Problem: for Ta6GeSn (Pm-3), which biaxial strain in the (001) plane brings the volume per atom to 17.52 Å³ within 0.02 Å³? Each trial is a PBEsol calculation in VASP 6.6.1. Runs are possible only at 0, +0.5, +1 and +1.5 %.

Start at +1 %: the result is 17.72 Å³.

The value is too high. We know that stretching a crystal usually gives it more volume, so 0 % is the setting to try, and it yields 17.52 Å³. This is within the tolerance, and the search stops here, after two runs.